## Search among crystals of space group R3m that contain oxygen for a target band gap

Which of 12 crystals of space group R3m that contain oxygen has a band gap of 1.430 eV, within 0.100 eV? The band gap is calculated with WC in SIESTA 5.4.2, one candidate at a time. Geometries come from a prior relaxation with PBEsol.

Known mean atomic mass of the candidates:

| candidate | mean atomic mass (u) |
|---|---|
| MgGa4CdO8 | 38.83 |
| Ga2CO | 41.86 |
| Ga2CdO4 | 45.12 |
| Sc2O3 | 27.58 |
| AlBiO3 | 56.79 |
| AlAuHgO4 | 69.79 |
| AlGaO3 | 28.94 |
| MgGa2O4 | 32.54 |
| TiWCO | 64.93 |
| AlCdAuO4 | 57.19 |
| MgGaInO4 | 38.98 |
| MgScGaO4 | 29.00 |

Among crystals of space group R3m that contain oxygen, those with a higher mean atomic mass have mostly had a smaller band gap in earlier results, and the search uses this.

For AlBiO3, the first candidate, the band gap is 0.715 eV. The value falls short of the target, so the next candidate has a lower mean atomic mass. Ga2CdO4, at 45.12 u, gives 1.455 eV. This meets the target within the tolerance, so the search ends here with this crystal.